Calculations with PET-OMAD-S in UPET serve to determine the share of Be replaced by Al at which BeRh (CsCl type) reaches a volume per atom of 10.85 Å³, within 0.20 Å³. Calculations can be carried out only at the following settings: 0, 33.3, 66.7 and 100 %.

At 33.3 %, the first run gives 11.41 Å³. This is too high, and one run does not show which way to go, so a second run is made at 66.7 %. It gives 12.30 Å³. Next, a linear estimate through the last two runs gives about 12 %, so the run is made at 0 %, the nearest available. It gives 10.42 Å³. No setting meets the tolerance. The target of 10.85 Å³ lies between the results for 0 % and 33.3 %, which are neighbouring settings, but neither result is close enough. The closest is 0 %, with 10.42 Å³. A straight line between the two results reaches the target at about 14 %.